The goal is to find the biaxial strain in the (010) plane at which the mean nearest-neighbour distance for Cs2Pb2I3Br3 (Cmmm) comes to 3.1976 Å, within 0.0020 Å. I ran PBEsol calculations in SIESTA at several settings. Keep in mind that runs are only possible at -0.75, 0, +0.75 and +1.5 %, so the answer has to be one of those settings.

First run: 0 %, giving 3.1726 Å. The current value is too low, and stretching a crystal usually moves its atoms apart. That makes +1.5 % the sensible next step. It gave 3.1978 Å. This one is inside the tolerance, which ends the search.